What biaxial strain in the (001) plane puts the density of WMoSi4 (C2/m) at 8.76 g/cm³? Within 0.03 g/cm³ is good enough. We try settings one by one with PET-MAD-S 1.6 in UPET. Runs are possible at -4.5, -3, -1.5 and 0 %. That's the full list.

Start with 0 %. It comes out at 8.16 g/cm³. Our value is too low. Because stretching a crystal usually lowers its density, the next step is −1.5 %. It gives 8.34 g/cm³.

A linear estimate from the last two runs says about −5.0 %. Closest available is −4.5 %. It gives 8.74 g/cm³. This one is within the tolerance. So we are finished. It took three runs.